K2GeSnCl6 (Pm): finding the biaxial strain in the (100) plane that gives the wanted density

We want the density of K2GeSnCl6 (Pm) to be 2.724 g/cm³, give or take 0.006 g/cm³. The setting we change is the biaxial strain in the (100) plane. Each run is an r2SCAN calculation in VASP. The calculations can be done at -1.5, -0.75, 0, +0.75 and +1.5 %. No other settings are available.

First run: at 0 %, we get 2.664 g/cm³. With the value too low, we look to what we know: stretching a crystal usually lowers its density. This points to -1.5 %, which gives 2.723 g/cm³. At -1.5 %, the value is 2.723 g/cm³. That meets the target of 2.724 g/cm³. It took two runs.